At which share of S replaced by P does Nb2CS2 (sheet) reach a distance to the site's neighbours of 2.538 Å, within 0.001 Å? PBEsol calculations in VASP answer this. Runs are possible only at 0, 7.14, 12.5 and 25 %.

First, at 0 %, the result is 2.483 Å. Since the first run, at an end setting, already gave a value that is too low, only one side is left. Next: 7.14 %, giving 2.535 Å.

Going on in the same direction, the run at 12.5 % gives 2.538 Å. The target of 2.538 Å is met within the tolerance, and the search stops here.

Here are the runs in the order they were carried out.

| share replaced (%) | mean distance to neighbours (Å) |
|---|---|
| 0 | 2.483 |
| 7.14 | 2.535 |
| 12.5 | 2.538 |